At what pressure does BC2N (P222_1) reach a lattice parameter c of 3.570 Å, within 0.001 Å? Calculations with PET-MAD-S 1.6+D3(BJ) in UPET 0.3.1 can answer that, as follows. The set of settings is fixed at 0, 2, 4 and 6 GPa, and runs outside that set are not possible.

The first calculation is at 2 GPa and yields 3.577 Å.

The value so far is too high. Since pressure usually shortens the lattice parameters, the next setting to try is 4 GPa, which gives 3.571 Å. That is within tolerance of the target, so the search stops here.